The task: among 14 crystals of space group P-3m1, find a crystal with an elastic constant C13 of 20 GPa, within 4 GPa. MACE with MACE-MPA-0 calculates one candidate after another. For each candidate, the volume per atom is already known from earlier calculations:

| candidate | volume per atom (Å³) |
|---|---|
| TiAl3Pt2 | 15.61 |
| CuAu3Sn4 | 22.73 |
| VWN2 | 9.52 |
| ScIn2Cu3O6 | 13.94 |
| Ba2TiNbS6 | 23.73 |
| CdSnPb4Te6 | 33.77 |
| NaAu3Se2 | 27.78 |
| NbAlTe2 | 24.25 |
| LaLu2YO6 | 15.48 |
| Ti3Ta3Al2C4 | 12.92 |
| AlAuSe2 | 20.67 |
| ScFeAu2O4 | 13.62 |
| NiRuBi2 | 20.17 |
| Rb3Cr2AgO8 | 18.71 |

The choice follows a trend from earlier results for crystals of space group P-3m1: those with a larger volume per atom mostly have a lower elastic constant C13. Starting with NaAu3Se2, we find an elastic constant C13 of 13 GPa. Too low, so we pick a crystal with a smaller volume per atom, namely Ba2TiNbS6 at 23.73 Å³. It yields 29 GPa. Joining the last two results by a straight line, we expect the target at a volume per atom of about 26.01 Å³. NbAlTe2, at 24.25 Å³, lies nearest and gives 19 GPa. The search ends with NbAlTe2, whose value of 19 GPa meets the target. In total it needs three runs.